# Matching a required density within crystals that contain vanadium

Which of 15 crystals that contain vanadium has a density of 4.714 g/cm³, to within 0.300 g/cm³? Each candidate is calculated in turn with PBEsol in GPAW.

Known values of mean atomic mass for the candidates are as follows.

| candidate | mean atomic mass (u) |
|---|---|
| V3Ni (Pm-3n) | 52.88 |
| TaVC2 (R3m) | 63.98 |
| V2CoNiSi2 (R3m) | 45.95 |
| Ta2VC3 (P-3m1) | 74.81 |
| LuVO4 (I4_1/amd) | 48.32 |
| YVO4 (I4_1/amd) | 33.97 |
| VGeSnC (P3m1) | 63.57 |
| VWN2 (P-3m1) | 65.70 |
| V2Cd2O7 (C2/m) | 39.88 |
| Sr2VSnS6 (P-3m1) | 53.73 |
| Ti2VFe3 (P-3m1) | 52.37 |
| LuVO3 (cubic perovskite) | 54.78 |
| Nb3VC4 (Pm-3m) | 47.21 |
| Ba2VSbO6 (P4/mmm) | 54.34 |
| V3Pd3Pt2Ge2 (P3m1) | 100.75 |

In earlier results for crystals that contain vanadium, those with a higher mean atomic mass have mostly had a higher density. This trend, which holds for crystals that contain vanadium, is used to guide the choice. Starting with Ti2VFe3, the result is 7.169 g/cm³. Since this lies above the target, the next candidate is V2Cd2O7, with a lower mean atomic mass of 39.88 u. It gives 4.760 g/cm³. The search is complete after two runs, as this is the crystal sought.